Here we search among 11 crystals that contain aluminium for a crystal with a minimum direct gap of 1.66 eV, give or take 0.08 eV. Each candidate is calculated separately with r2SCAN in GPAW. It is important to know that the atomic positions and cell shapes came from an earlier relaxation with rev-vdW-DF2.

The table below gives the mean atomic mass of each candidate, a value we already know before the search begins.

```
candidate,structure,mean atomic mass (u)
AlB2N3,Fmm2,15.10
AlN,P6_3/mmc,20.49
Al2B2AsN3,Pmm2,24.07
AlBCO,P3m1,16.45
NbAlTe4,I222,105.05
AlP,P6_3/mmc,28.98
AlGa2BN4,P-6m2,29.16
AlB3As2N2,Pmm2,29.66
AlB3PN3,Imm2,16.55
AlBN2,P-3m1,16.45
AlBN2,P-62m,16.45
```

Earlier results for crystals that contain aluminium show that those with a higher mean atomic mass mostly have a smaller minimum direct gap, and we can use this to guide our choice.

Our first choice is AlBN2 (P-62m). Its minimum direct gap turns out to be 3.16 eV. This is too high, so we next try a crystal with a higher mean atomic mass: AlB3As2N2, whose mean atomic mass is 29.66 u. It gives 1.16 eV. From a linear estimate based on the last two results, the target lies at a mean atomic mass of about 26.36 u. Among those left, Al2B2AsN3 is nearest (24.07 u) and gives 1.71 eV. With this result we have found the crystal we were after, and no further calculations are needed. In total, the search for 1.66 eV took three runs.